At which share of In replaced by Al does the formation energy of GaIn5Se6 (single layer) reach -0.77 eV/atom, within 0.01 eV/atom? We answer this with calculations using r2SCAN in GPAW 26.7.0. Runs are available at 0, 40, 60, 80 and 100 % and at no other settings.

We start at 0 % and get -0.66 eV/atom. The value from the first run, made at the end of the range, is too high. The remaining settings all lie on one side, so 40 % comes next. It yields -0.73 eV/atom.

The straight line through our last two points crosses the target near 63 %. Running at 60 %, the closest setting, gives -0.77 eV/atom. This lies within the tolerance, so we are done.